Finding the biaxial strain in the (0001) plane that gives Fe3RuSi4 (R3) a set density

We calculate the density of Fe3RuSi4 (R3) with PBEsol in Quantum ESPRESSO 7.5 at several values of the biaxial strain in the (0001) plane until it equals 6.96 g/cm³ within 0.01 g/cm³. The calculations can be run at -1, -0.5, 0, +0.5 and +1 % and at no other setting.

Start at 0 %, which gives 7.01 g/cm³. The value is too high. Since stretching a crystal usually lowers its density, the next setting is +1 %, which gives 6.91 g/cm³. A linear estimate puts the target at about +0.50 %, so +0.5 % is next and gives 6.96 g/cm³. This matches 6.96 g/cm³ within the tolerance. The search ends after three runs.